### A search over the biaxial strain in the (001) plane for a wanted density of W3MoSe8 (Imm2)

At which biaxial strain in the (001) plane does the density of W3MoSe8 (Imm2) reach 9.39 g/cm³, within 0.02 g/cm³? This is answered by calculations with GFN1-xTB in tblite. Within this protocol, a run can be made at each of -1, -0.5, 0, +0.5 and +1 %, and at no setting outside this list.

At 0 %, the starting point, the calculation gives 9.30 g/cm³.

Because stretching a crystal usually lowers its density, a result that is too low tells us which side to search next. The protocol takes -0.5 % and obtains 9.38 g/cm³.

With this the target of 9.39 g/cm³ is met within the tolerance, and the search is complete.